Selecting from crystals that contain carbon by effective electron mass

For 10 crystals that contain carbon, PBEsol calculations in GPAW 26.7.0 determine the effective electron mass one crystal at a time until one matches 0.41 mₑ within 0.05 mₑ. From earlier calculations, the band gap of every candidate is known:

```json
[
  {"candidate": "NaPCO (R3m)", "band gap (eV)": 2.61},
  {"candidate": "Li4Al3GaC4 (P-43m)", "band gap (eV)": 0.96},
  {"candidate": "Na2Zn2CS (P4mm)", "band gap (eV)": 0.88},
  {"candidate": "Na4PdPtC4 (P-3m1)", "band gap (eV)": 0.48},
  {"candidate": "ZrSi5Ge2C4 (R3)", "band gap (eV)": 0.55},
  {"candidate": "ZnCdC4S4N4 (I-4)", "band gap (eV)": 3.53},
  {"candidate": "MgGeCS (Pmm2)", "band gap (eV)": 0.39},
  {"candidate": "CaC2 (P-1)", "band gap (eV)": 1.19},
  {"candidate": "Na6Mn2AsPC2O14 (Pm)", "band gap (eV)": 1.40},
  {"candidate": "Cd2HgC3N6 (C2/m)", "band gap (eV)": 1.40}
]
```

Among crystals that contain carbon, a larger band gap mostly goes with a larger effective electron mass, according to earlier results. The search uses this to pick candidates.

For Na4PdPtC4, the first candidate, the calculation yields 0.17 mₑ.

That is too low, so the next candidate has a larger band gap: Na2Zn2CS, at 0.88 eV. It gives 0.16 mₑ.

Contrary to the rule of thumb, Na2Zn2CS moves the result away from the target, so the band gap does not tell the whole story. Since the value is too low, we move to a larger band gap and calculate Na6Mn2AsPC2O14 (1.40 eV), which yields 0.56 mₑ.

A linear estimate through the last two results gives a band gap of about 1.20 eV for the target. CaC2, at 1.19 eV, comes closest among those left and yields 0.44 mₑ.

That matches the target of 0.41 mₑ within the tolerance, and the search ends after four runs.